Target: a density of states near the Fermi level of 0.97 states/eV per atom for TiCo2Ni (P4/mmm), within 0.01 states/eV per atom. Parameter: biaxial strain in the (100) plane. Method: PBEsol in VASP 6.6.1. Permitted settings for the runs: -1.6, -0.8, 0, +0.8 and +1.6 %.

Run 1 at +1.6 % gives 0.89 states/eV per atom.
The first run used a setting at one end of the range, and its result was too low. Only settings on one side of it remain, so 0 % is run next. It gives 0.94 states/eV per atom.
A straight line through the last two points meets the target at about -0.96 %, so the next run is at -0.8 %, the nearest available setting. It gives 0.97 states/eV per atom.
The deviation from the target is within the tolerance, which ends the search.